For GaAlAs2 (P3m1), which share of Al replaced by Sc gives a volume per atom of 23.8 Å³, within 0.1 Å³? I find out by running r2SCAN calculations in the unnamed code. Runs are available at 0, 33.3, 66.7 and 100 % and at no other setting.

At 100 %, the first result is 25.7 Å³. My first run already used a setting at one end of the range, and its value came out too high. That leaves only settings on one side, so I try 33.3 % next. It gives 23.8 Å³. The result lies within the tolerance, so I am done after two runs.